Search of crystals of space group P1 that contain nitrogen for a set value of effective hole mass

Calculations with PBEsol in VASP are used to find, among 12 crystals of space group P1 that contain nitrogen, one whose effective hole mass is 1.14 mₑ within 0.04 mₑ. Candidates are taken one at a time. For each candidate, the band gap is already known from previous calculations and is tabulated below.

| candidate | band gap (eV) |
|---|---|
| YAl2Ga2InN6 | 1.89 |
| ScGa4In3N8 | 1.03 |
| Li4GeSn3N4O4 | 1.84 |
| YSc2InN4 | 0.70 |
| Zn6AlGa2BN8 | 0.84 |
| Mg3CdSi2Ge2N8 | 2.45 |
| Mg3ZnSi4N8 | 3.70 |
| Y2AlGa3N6 | 2.39 |
| YSc2AlN4 | 0.47 |
| YSc2GaN4 | 0.65 |
| Li2SeC2SN2 | 4.07 |
| YAlGaN3 | 2.30 |

For crystals of space group P1 that contain nitrogen, previous results indicate that the band gap and the effective hole mass tend to rise together, a larger band gap mostly accompanying a larger effective hole mass. The next candidate is chosen with this in mind.

For Li2SeC2SN2, the first candidate, the effective hole mass comes out at 1.40 mₑ. The result is above the target, which points to a crystal with a smaller band gap. Mg3ZnSi4N8, whose band gap is 3.70 eV, gives 1.21 mₑ. Since the result exceeds the target, Mg3CdSi2Ge2N8 is chosen next for its smaller band gap of 2.45 eV. Its value is 1.16 mₑ. This is the crystal sought, as its value is close enough to 1.14 mₑ.